## Finding a crystal with a chosen maximum zone-centre phonon frequency without LO shift among crystals of space group Pmc2_1

Among 14 crystals of space group Pmc2_1, one with a maximum zone-centre phonon frequency without LO shift of 685.84 cm⁻¹ (tolerance 20.00 cm⁻¹) is sought. Each candidate is calculated separately, MACE-MPA-0 in MACE. Each candidate's mean atomic mass is known in advance, as follows:

| candidate | mean atomic mass (u) |
|---|---|
| MgZnSe2 | 62 |
| ZrVSi2 | 50 |
| ZrWSi2 | 83 |
| PtRuSiGe | 99 |
| InBPN | 43 |
| VPt2Si3 | 88 |
| CaAlNO | 24 |
| ScTaGa2Pd2 | 96 |
| SrSc2HfO6 | 45 |
| TiSiO4 | 23 |
| ZrNbSi2 | 60 |
| NbWSi2 | 83 |
| ZrTaSi2 | 82 |
| ScTaGa2Ni2 | 80 |

For crystals of space group Pmc2_1, earlier results link mean atomic mass and maximum zone-centre phonon frequency without LO shift: where the mean atomic mass is higher, the maximum zone-centre phonon frequency without LO shift is mostly lower. This sets the order of the search.

Run 1, ScTaGa2Ni2: 261.78 cm⁻¹. Below target. Next is CaAlNO, with a lower mean atomic mass of 24 u: 676.31 cm⁻¹. This crystal meets the target within the tolerance. The search stops here.